Crystals that contain copper: selection of a crystal with a given minimum optical phonon frequency

Among 16 crystals that contain copper, a crystal with a minimum optical phonon frequency of 100 cm⁻¹ ± 4 cm⁻¹ is sought. Candidates are calculated one after another using VASP at the PBEsol level. The following values of volume per atom were taken from earlier calculations on the candidates.

```
candidate  structure  volume per atom (Å³)
KCuTe       P6_3/mmc                 27.97
CuRu3           Pmm2                 12.97
VCu3Se4        P-43m                 20.98
CuPdSnSb        P3m1                 19.26
CuCrO2          R-3m                 10.76
Ti3Cu2W       P4/mmm                 14.59
NiCu2Ru       I4/mmm                 11.79
AlCuAg          P3m1                 14.55
Al5CuWMo      P4/mmm                 14.41
AlCuTe2        I-42d                 26.91
LiCuSb        P6_3mc                 17.42
NbAlCu2      Heusler                 13.78
Cu2AgGe      Heusler                 13.95
CoNiCu2         P4mm                 10.85
CdCu3O4        Pm-3m                 10.29
BaCuSF        P4/nmm                 18.24
```

In earlier results for crystals that contain copper, the volume per atom and the minimum optical phonon frequency mostly move in opposite directions: a larger volume per atom goes with a lower minimum optical phonon frequency. This trend is used in selecting the next candidate.

CuCrO2 was calculated first and yielded 140 cm⁻¹. As the last result is too high, LiCuSb, with a larger volume per atom (17.42 Å³), was calculated next and gave 48 cm⁻¹. A straight line through the last two results put the target at a volume per atom of about 13.66 Å³. Of the remaining candidates, NbAlCu2 came nearest (13.78 Å³) and gave 144 cm⁻¹. A linear estimate from the last two points places the target near a volume per atom of 15.45 Å³. The closest remaining candidate is Ti3Cu2W, at 14.59 Å³, which yielded 101 cm⁻¹. The result lies within the tolerance, and the crystal is taken as the one that was looked for.